Finding the share of Sn replaced by Ca that gives SnTe (rock salt) a wanted longitudinal speed of sound

At which share of Sn replaced by Ca does SnTe (rock salt) have a longitudinal speed of sound of 3.45 km/s, within 0.05 km/s? To find out, we run PET-MAD-S 1.6 calculations in UPET at several settings. Here the available settings are 0, 25, 50, 75 and 100 %, and results exist for no others.

A first calculation at 50 % yields 3.74 km/s. That lies above the target. To learn which way to move, we add a run at 100 %, which gives 4.21 km/s. Drawing a straight line through the last two results, we expect the target near 19 %. We therefore run at 25 %, the closest available setting, and obtain 3.47 km/s. This meets the target of 3.45 km/s within the tolerance, which ends the search.